Among 11 films with (100) faces, a crystal with an ionisation energy within 0.100 eV of 5.829 eV is sought. Each candidate is calculated in turn with PBEsol, using Quantum ESPRESSO. The table below lists the mean nearest-neighbour distance of each candidate from earlier calculations.

```
candidate       crystal structure                     film  mean nearest-neighbour distance (Å)
AgIO4(100)                  I-42m                    7.8 Å                                 1.89
Ga3AsP2(100)                I-4m2                    5.8 Å                                 2.36
LaTeF(100)                 P4/nmm                    8.5 Å                                 2.63
PbO2(100)                    Pbcn                    7.6 Å                                 2.11
ZrHfO4(100)                 I-4m2                    4.0 Å                                 1.99
SrCu2S2(100)               I4/mmm                   11.2 Å                                 2.39
Mg3Br4F2(100)              I4/mmm                   11.6 Å                                 2.25
BaSrHf2O6(100)              I-42m                    8.7 Å                                 2.12
LaGaO3(100)                  Pnma                    8.3 Å                                 2.02
HfMoO5(100)                Pmn2_1                    9.6 Å                                 1.86
AlGa3O6(100)                    –  12 Å, Al at the surface                                 1.86
```

Among films with (100) faces, a larger mean nearest-neighbour distance has mostly gone with a lower ionisation energy in earlier results, and the search uses this as a guide.

Starting with SrCu2S2(100), the result is 3.830 eV. The value is too low, so we turn to ZrHfO4(100), whose mean nearest-neighbour distance is smaller at 1.99 Å. Its result is 7.394 eV. Joining the last two results by a straight line gives about 2.17 Å as the mean nearest-neighbour distance for the target. BaSrHf2O6(100), with 2.12 Å, is nearest among those left and gives 5.841 eV. This result lies within the tolerance, so this crystal is the one looked for.